This section determines the strain along [110] under uniaxial stress for which K3TaNb2O9 (P4mm) attains a volume per atom of 12.891 Å³, to within 0.007 Å³, using PBEsol calculations in VASP 6.6.1. It should be kept in mind that the runs are restricted to the settings 0, +1, +2 and +3 %.

The initial run is made at +1 % and gives 12.796 Å³. Stretching a crystal usually gives it more volume, as is known from physics. With the current value too low, this fixes the side on which the next setting lies, and +3 % was therefore run. Its result was 12.894 Å³. With this result the target of 12.891 Å³ is met within the tolerance, and the search ends. A closer estimate follows from interpolating between the runs, which gives about +2.94 % for exactly 12.891 Å³.